## Adjusting pressure to reach a set mean nearest-neighbour distance for EuTiO3 (cubic perovskite)

For EuTiO3 (cubic perovskite), the pressure giving a mean nearest-neighbour distance of 2.0611 Å within 0.0020 Å is sought by calculation (PBEsol, VASP). Runs can be set up at 0, 3, 6, 9 and 12 GPa. Intermediate settings are not possible.

Run 1, at 0 GPa, gives 2.1000 Å. The value is too high. Pressure usually brings the atoms closer together, so the search moves to 6 GPa, which gives 2.0798 Å. The last two runs, joined by a straight line, put the target near 11.6 GPa. At 12 GPa, the nearest setting, the result is 2.0619 Å. That meets the target 2.0611 Å within tolerance. Search stopped after three runs.